This work finds, by r2SCAN calculations with the unnamed code, the strain along [010] under uniaxial stress for which the uniaxial stress of WMoO4 (Cmmm) equals -10.501 GPa to within 1.000 GPa. The accessible settings are limited to -1.5, -0.75, +0.75 and +1.5 %.

At +0.75 %, the initial calculation yields 4.845 GPa.

Because more stretching needs more tensile stress, a result that is too high points to -0.75 % as the next setting. This run gives -4.965 GPa.

A straight line through the last two runs reaches the target near -1.60 %. The nearest available setting, -1.5 %, gives -10.070 GPa.

This lies within the tolerance of the target, so the search ends after three runs.